Our aim is to tune the biaxial strain in the (001) plane until the mean nearest-neighbour distance of Ta3CN2 (Amm2) equals 2.063 Å within 0.001 Å, with every step computed using PBEsol in VASP 6.6.1. The settings available for the runs are limited to -3.6, -2.4, -1.2 and 0 %.

At 0 %, the initial run gives a value of 2.087 Å. The result up to this point is too high. It is known that stretching a crystal usually moves its atoms apart, so the setting has to be shifted accordingly, and with -1.2 % the calculation gives 2.080 Å.

A linear estimate from the last two runs places the target at roughly -4.1 %, so the next run is at the nearest available setting, -3.6 %. It gives 2.063 Å. This meets the target of 2.063 Å within the tolerance, and so the search is finished.